Finding the biaxial strain in the (100) plane that gives MnCdTe2 (Pmmm) a chosen density

This section looks for the biaxial strain in the (100) plane at which MnCdTe2 (Pmmm) has a density of 6.73 g/cm³. A deviation of 0.01 g/cm³ is allowed. The calculations use PBE in GPAW 26.7.0. The calculations can only be done at -2, -1, 0, +1 and +2 %.

The first run, at 0 %, gives 6.65 g/cm³.

So far the result is too low. Since stretching a crystal usually lowers its density, the next setting should be −1 %. The run with −1 % gives 6.73 g/cm³.

This value is close enough to 6.73 g/cm³. No further runs are needed.